Finding a crystal with a given formation energy among crystals of space group R3m that contain selenium

I wanted to find which of 15 crystals of space group R3m that contain selenium has a formation energy of −0.3416 eV/atom, within 0.0400 eV/atom, calculating the formation energy for one candidate at a time with PET-MAD-S 1.6+D3(BJ) in UPET. The volume per atom of each candidate is known from earlier calculations and is listed below.

| candidate | volume per atom (Å³) |
|---|---|
| CdHg4Se5 | 29.1 |
| BiAsTe2Se | 29.6 |
| Cd5Se2S3 | 26.3 |
| Mg7Se3S4 | 23.8 |
| Zn4SnSe2S3 | 22.7 |
| Zn5Se2S3 | 20.5 |
| Zn7Se3S4 | 20.6 |
| MoTeSe | 22.7 |
| BeCdSeS | 20.7 |
| InSbTeSe2 | 27.6 |
| Mg2Zn2SeS3 | 21.5 |
| GaSbTeSe2 | 26.1 |
| Bi2Sb2Te5Se | 32.8 |
| Hg5Se2S3 | 27.1 |
| Cd4Te3Se | 33.0 |

Among crystals of space group R3m that contain selenium, earlier results indicate that a larger volume per atom usually comes with a higher formation energy. This tells me which candidate to try.

I began with InSbTeSe2, whose formation energy I calculated as −0.4510 eV/atom. The result is below the target. Next came CdHg4Se5, with a larger volume per atom of 29.1 Å³, which gave −0.3464 eV/atom. This crystal is the one I was looking for.